**Search for the thickness of a film with (11-20) faces that gives TiSiC2 (R3m) the wanted surface energy**

Here the question is at what thickness of a film with (11-20) faces the surface energy of TiSiC2 (R3m) comes to 2.064 J/m² within 0.010 J/m², and it is answered by PBE calculations run in VASP 6.6.1. Only the settings 4.8, 6.4, 8 and 9.6 Å were accessible in the calculations.

At 8 Å, the initial value is 1.907 J/m².
To see which way to move from a value that is too low, the setting is changed to 9.6 Å, where the result is 1.868 J/m².
Going the other way, to 6.4 Å, yields 1.913 J/m².
Still short of the target, the search continues further on at 4.8 Å, where the result is 2.063 J/m².
The result meets the target of 2.064 J/m² within the tolerance, which ends the search.